The aim was to find the share of Rh replaced by Ag at which ScRh (CsCl type) attained a density of 7.34 g/cm³ within 0.05 g/cm³. Calculations were performed with PET-OMAD-S in UPET. Only the settings 0, 25, 50, 75 and 100 % were available for the calculations.

A first calculation was performed at 75 % and yielded 6.85 g/cm³. The result fell short of the target. Since one run could not indicate the direction, a further run followed at 25 %, which gave 7.37 g/cm³.

This value fell within the tolerance, so the search was concluded after two runs. Interpolated between the runs, the value of 7.34 g/cm³ corresponded to a setting of about 27.9 %.